The task was to identify which of 9 crystals that contain selenium has a minimum direct gap of 1.466 eV within 0.060 eV. The minimum direct gap was computed successively for individual candidates with HSE06 in PySCF 2.15.1. The crystal structures had previously been relaxed with PBEsol.

Below, each candidate is listed together with its known mean atomic mass.

| candidate | structure | mean atomic mass (u) |
|---|---|---|
| ZnCdSe2 | P3m1 | 83.93 |
| Cd4Te2SeS | Pm | 101.98 |
| BaSe3 | P-42_1m | 93.56 |
| SrHfSe3 | cubic perovskite | 100.60 |
| Zn2HgTe2Se | P3m1 | 110.92 |
| Cd3HgSe4 | Cm | 106.71 |
| Cd4TeSe2S | Pmm2 | 95.91 |
| SnPbTeSe | R3m | 133.12 |
| KInSe2 | I4/mcm | 77.97 |

For crystals that contain selenium, earlier results indicate that the minimum direct gap is mostly smaller where the mean atomic mass is higher. The search made use of this relation. The calculation for Cd4Te2SeS, taken first, gives 0.751 eV. The value lies below the target. The next candidate, ZnCdSe2, has a lower mean atomic mass of 83.93 u and gives 1.481 eV. As this value matches the target within the tolerance, the search ends with this crystal, after two runs in total.